Which of 11 films that contain gallium reaches an electron affinity of 4.53 eV, within 0.02 eV? We answer by computing candidates in turn with LDA in SIESTA 5.4.2. All structures had been relaxed with PBE before these calculations.

The following table lists the band gap of every candidate from earlier calculations.

```
candidate,crystal structure,film,band gap (eV)
GaIn5As6(010),Cm,13.0 Å,0.438
AlGaInAs3(010),Imm2,10.4 Å,0.800
GaN(110),zinc blende,11.3 Å,1.458
Ga3SbAsP(11-20),P3m1,6.2 Å,0.330
GaAlN2(11-20),P3m1,7.9 Å,2.073
Al2GaSb3(11-20),P3m1,8.8 Å,0.771
AlGa2As3(11-20),P3m1,10.2 Å,0.826
Al3GaSb3As(11-20),R3m,10.8 Å,0.585
Ga2Se3(010),Cc,6.0 Å,1.370
Ga3SbAs2(010),Imm2,18.8 Å,0.298
GaAlAs2(100),Pmn2_1,8.1 Å,1.562
```

In earlier results for films that contain gallium, a larger band gap usually accompanies a smaller electron affinity. Candidates are chosen with this in mind. We compute Al3GaSb3As(11-20) first and obtain 4.33 eV. The result undershoots. A smaller band gap should help, so we take Ga3SbAsP(11-20) (0.330 eV). It returns 4.78 eV. We draw a straight line through the last two results. It places the target near a band gap of 0.472 eV. The nearest remaining candidate, GaIn5As6(010) at 0.438 eV, gives 4.54 eV. This lies within the tolerance, so this crystal is the one looked for.